The aim was a band gap of 0.785 eV for Ga5InP6 (P3m1), to within 0.010 eV, by adjusting the shear strain between [1-100] and [11-20]. The calculations used PBEsol in VASP. Runs are possible at 0, +1.8, +3.6 and +5.4 % and at no other settings.

At 0 %, the calculation gives 0.849 eV. An extreme setting was used first, and the value it produced is too high. The remaining options are all on one side, so the next run is at +3.6 %, with the result 0.702 eV. Linearly, the target would be reached at about +1.6 %. The nearest setting available is +1.8 %, and it yields 0.780 eV. This meets the target within the tolerance. The search is complete after three runs.

The table that follows lists each of the runs described above, in the order in which they were carried out.

| strain (%) | band gap (eV) |
|---|---|
| 0 | 0.849 |
| 3.6 | 0.702 |
| 1.8 | 0.780 |